## Tuning the uniaxial stress of TiNb2N3 (I4/mmm) by strain along [110] under uniaxial stress

The aim was to find the strain along [110] under uniaxial stress at which TiNb2N3 (I4/mmm) has a uniaxial stress of 9.8 GPa, to within 1.0 GPa, using PET-OMat-S calculations in UPET 0.3.1. Calculations are available only at -2, -1, +1 and +2 %, so the answer is limited to these settings.

Starting at -2 %, we obtain -12.1 GPa. Given that more stretching needs more tensile stress, a value that is too low points toward +1 %, and the run there gave 5.2 GPa. From a straight line through the two latest points, the target should lie at about +1.8 %. The closest setting, +2 %, gives 9.7 GPa. With this the target of 9.8 GPa is met within the tolerance, and the search is complete.